The aim here is to find the pressure at which Al3GaB2N6 (P3m1) has a lattice parameter c of 14.19 Å, to within 0.01 Å. The runs were done with LDA in VASP. Calculations are available only at the following settings: 0, 4, 8 and 12 GPa.

The search begins at 4 GPa, which gives 14.30 Å.

The value so far is too high. Since pressure usually shortens the lattice parameters, the next setting to try is 12 GPa, which gives 14.19 Å. The search is finished: the result lies within the tolerance, reached in two runs.